Aim: to find which of 13 crystals of space group Pmm2 has a shear modulus of 24.9 GPa, within 2.0 GPa. The shear modulus is calculated with PET-OMAD-S+D3(BJ) in UPET 0.3.1, one candidate at a time.

The table below lists the volume per atom of each candidate, taken from earlier calculations.

```
candidate  volume per atom (Å³)
Cd3TeSeS                   27.8
GaInAs2                    24.6
Mg4Te3Se                   30.2
AlIn3Sb4                   31.9
MgZn5Te6                   27.8
AlIn3As4                   26.0
Zn4Te3Se                   25.6
Cd4TeSe2S                  27.7
Mg4TeSe2S                  25.9
MgZn5S6                    19.2
Cd4Te3Se                   31.4
AlIn3N4                    13.8
WMo3S8                     16.3
```

Earlier work on crystals of space group Pmm2 shows that a larger volume per atom is mostly found together with a lower shear modulus, and this is used to direct the search.

The calculation of AlIn3Sb4, as first candidate, yields 21.6 GPa.

Below target. Next: Mg4Te3Se, smaller volume per atom (30.2 Å³). Result: 10.2 GPa.

Mg4Te3Se does not follow the working rule: its result lies further from the target. The volume per atom cannot be the whole story, so the search proceeds. Since the value lies below the target, Zn4Te3Se is chosen for its smaller volume per atom of 25.6 Å³. Its result is 24.3 GPa.

The search stops at Zn4Te3Se, whose result of 24.3 GPa meets the target. Total: three runs.